## Al7Co2Cu3Ru2 (P4mm): finding the pressure that gives the wanted lattice parameter a

For Al7Co2Cu3Ru2 (P4mm), at which pressure does the lattice parameter a come to 2.982 Å within 0.004 Å? This is settled by PET-OMat-S calculations in UPET. The set-up allows 0, 3, 6, 9 and 12 GPa only, so any answer has to come from one of these.

Starting at 3 GPa, the result is 2.970 Å.

Current result too low. Physically, pressure usually shortens the lattice parameters. That points towards 0 GPa, which returns 2.989 Å.

Neither 0 GPa nor 3 GPa is close enough, although 2.982 Å lies between their results and no setting exists in between. The nearer of the two is 0 GPa, at 2.989 Å. A linear estimate gives roughly 1.1 GPa for the target.